Using VASP 6.6.1 with r2SCAN+rVV10, a series of runs is made to locate the strain along [0001] under uniaxial stress at which the minimum direct gap of AlIn4P5 (R3m) matches 1.494 eV to within 0.010 eV. Note on method: the structures were relaxed with PBEsol ahead of, and independently of, the calculations reported here. Calculations can be run only at the following settings: -2, -1, 0 and +2 %.

At 0 %, the starting point, the result is 1.428 eV.

Too low so far. A second run, needed to establish the direction, is made at +2 % and returns 1.268 eV.

A straight line through the last two runs reaches the target at about −0.8 %. The nearest available setting is −1 %, which gives 1.491 eV.

The target is reached to within tolerance, and the search ends.